**KNbO3 (R3m): finding the right shear strain between [11-20] and [1-100] for a target minimum direct gap**

This search looks for the shear strain between [11-20] and [1-100] that brings the minimum direct gap of KNbO3 (R3m) to 2.88 eV (tolerance 0.01 eV). Calculations use PBEsol in the unnamed plane-wave code. The available settings are limited to 0, +1.5, +3 and +4.5 %, and the answer must be sought among these.

Starting point 0 %, result 3.05 eV. Since the first run already used an extreme setting and its value was too high, the search can only move one way. +3 % is next and gives 2.88 eV. That matches 2.88 eV within the tolerance. Search finished.